The search covers 9 crystals of two elements. Sought: a degree of spin polarisation near the Fermi level of 45 % within 1 %, calculated with PBE in SIESTA, one candidate per run. Earlier calculations give the following mean nearest-neighbour distance for the candidates.

| candidate | structure | mean nearest-neighbour distance (Å) |
|---|---|---|
| Al3Mo | Cu3Au type | 2.788 |
| FePd3 | C2/m | 2.686 |
| FePt3 | C2/m | 2.717 |
| CrIr3 | Cu3Au type | 2.698 |
| CoPt | WC type | 2.649 |
| VO2 | I4_1/amd | 1.922 |
| Co3Ir | Cu3Au type | 2.566 |
| NiAu | C2/m | 2.560 |
| FePt | P4/mmm | 2.700 |

Among crystals of two elements, those with a larger mean nearest-neighbour distance have mostly had a lower degree of spin polarisation near the Fermi level in earlier results. The choice follows this trend. Run 1: FePd3. Result 66 %. Since the value is above the target, Al3Mo follows, with its larger mean nearest-neighbour distance of 2.788 Å. It gives 32 %. A linear estimate through the last two points gives a mean nearest-neighbour distance of about 2.749 Å. Candidate FePt3 (2.717 Å) is nearest and gives 32 %. Being below the target, this result points to a crystal with a smaller mean nearest-neighbour distance. CrIr3, whose mean nearest-neighbour distance is 2.698 Å, gives 42 %. No crystal found. The results and the search rule place the mean nearest-neighbour distance of the wanted crystal between 2.686 Å and 2.698 Å. None of the remaining untried candidates lies in that interval. Nearest value: 42 %, for CrIr3.